**On the biaxial strain in the (0001) plane needed for a given band gap in GaInS2 (R3m)**

To find the biaxial strain in the (0001) plane that brings the band gap of GaInS2 (R3m) to 1.12 eV within 0.04 eV, runs with LDA in FLEUR MaX-R8.1 are made at several settings. The structures used here had been relaxed beforehand with PBE+D3(BJ). Runs could be performed at -2, -1, 0, +1 and +2 % and at no other settings.

To begin with, a run at 0 % gives 0.71 eV. Too low as it stands, the result leaves the direction open, so the next run is placed at -2 %. It gives 1.13 eV. The result falls within the tolerance, which concluded the search.